Thickness of a film with (110) faces and the mean nearest-neighbour distance of ScN (zinc blende)

Calculations with PET-OMat-S in UPET were used to find at which thickness of a film with (110) faces the mean nearest-neighbour distance of ScN (zinc blende) came to 2.0468 Å, within 0.0004 Å. The settings open to the runs were limited to 5.1, 6.8, 8.6 and 10.3 Å.

The search began at 10.3 Å, which gave 2.0684 Å. The value from the first run, made at the edge of the available settings, was too high. This left settings on one side only. 8.6 Å came next and gave 2.0656 Å. The step had been in the right direction but too short. A run at 6.8 Å, further along, gave 2.0471 Å. Since this lay within the tolerance, the search was complete.